Matching a desired change in volume per atom across point defects in crystals that contain oxygen

We seek, among 10 point defects in crystals that contain oxygen, a crystal whose change in volume per atom equals 1.391 % to within 0.300 %, calculating the change in volume per atom of each candidate in turn with SIESTA 5.4.2 using PBEsol+D3. Previous calculations have established the distance to the site's neighbours for each candidate, and the table that follows gathers these results.

```
candidate,crystal structure,defect,mean distance to neighbours (Å)
Ba2PbO4,I4/mmm,5% Cl,2.57
SiO2,I-42d,"Al-doped, +1% biaxial strain in the (001) plane, cell of 24 atoms",1.75
MgZnO2,Pmn2_1,"12.5% Al, +2% biaxial strain in the (001) plane",1.82
AlInCdO4,Imma,"Sb-doped, cell of 28 atoms",2.21
Bi2SeO2,I4/mmm,25% Ga,1.93
LiO,P6_3/mmc,"K-doped, cell of 32 atoms",2.28
MgZn4O5,I-4m2,25% Al,1.84
Si2GeSnO8,Cmm2,6.25% H,1.98
SrCaAu4O8,I-4,12.5% Cl,2.36
ZnO,wurtzite,5.56% N,1.92
```

Earlier results for point defects in crystals that contain oxygen show that those with a larger distance to the site's neighbours mostly have a larger change in volume per atom, and this trend guided the choice of candidates.

Beginning with Bi2SeO2 with 25% Ga, one obtains a change in volume per atom of −3.438 %. Too low a result leads next to K-doped LiO, whose distance to the site's neighbours of 2.28 Å is larger, and the calculation gives 10.427 %. On a linear estimate from the two latest results, the target corresponds to a distance to the site's neighbours of roughly 2.05 Å, so Si2GeSnO8 with 6.25% H (1.98 Å), the closest of those left, is calculated next and yields 1.581 %. This crystal is therefore the one that was sought, and the search ended there.